At which biaxial strain in the (0001) plane does the density of GdYO2 (R3m) reach 5.934 g/cm³, within 0.010 g/cm³? MACE-MPA-0 calculations in MACE answer this. Calculations are available only at -2, -1, 0, +1 and +2 %.

Run one, at 0 %: 6.004 g/cm³. So far the result is too high. Because stretching a crystal usually lowers its density, the search moves to +2 %. The result there is 5.863 g/cm³. The linear estimate from the last two runs is about +1.0 %. The closest setting available is +1 %, which gives 5.931 g/cm³. The result lies close enough to 5.934 g/cm³, within the tolerance, and the search is complete.